This section searches 8 crystals of space group Pnnm for a mean nearest-neighbour distance of 2.38 Å, with a tolerance of 0.03 Å. The mean nearest-neighbour distance is calculated for each candidate in turn, with MACE-MPA-0 in MACE. For each candidate, the mean atomic mass is already known:

| candidate | mean atomic mass (u) |
|---|---|
| VS2 | 38.35 |
| RuSb2 | 114.86 |
| RuAs2 | 83.64 |
| Mo2C | 67.97 |
| CuAuSn2 | 124.48 |
| Co2C | 43.29 |
| MgBe2B2O6 | 14.54 |
| RuP2 | 54.34 |

In earlier results for crystals of space group Pnnm, mean atomic mass and mean nearest-neighbour distance have mostly risen together, a higher mean atomic mass going with a larger mean nearest-neighbour distance. This helps decide which candidate to try.

The first candidate is RuSb2, with a mean nearest-neighbour distance of 2.65 Å. The result is above the target. The next candidate, RuAs2, has a lower mean atomic mass of 83.64 u and gives 2.45 Å. A straight line through the last two results puts the target at a mean atomic mass of about 72.71 u. Among the crystals left, Mo2C comes nearest, at 67.97 u, and gives 2.10 Å. The search ended without a match. Judging by the results so far and the rule that guided the search, the wanted crystal should have a mean atomic mass between 67.97 u and 83.64 u, but none of the untried candidates falls in that range. The closest result was that of RuAs2, at 2.45 Å.